The question here is at which biaxial strain in the (001) plane the mean nearest-neighbour distance of TiGeO4 (I-4m2) reaches 1.8750 Å, within 0.0040 Å. We answer it with rigid-ion Morse calculations in LAMMPS 22 Jul 2025. The settings we can run are -2.4, -1.2, 0, +1.2 and +2.4 %, and those are the only ones available to us.

We begin at 0 %, which gives 1.8869 Å. The result is too high. It helps to recall that stretching a crystal usually moves its atoms apart. Following that, we try −1.2 %, which gives 1.8675 Å. No setting hits the target here. The neighbours −1.2 % and 0 % bracket 1.8750 Å, yet both miss by more than the tolerance. The nearest result comes from −1.2 %, at 1.8675 Å, and a straight line between the two puts the crossing near −0.7 %.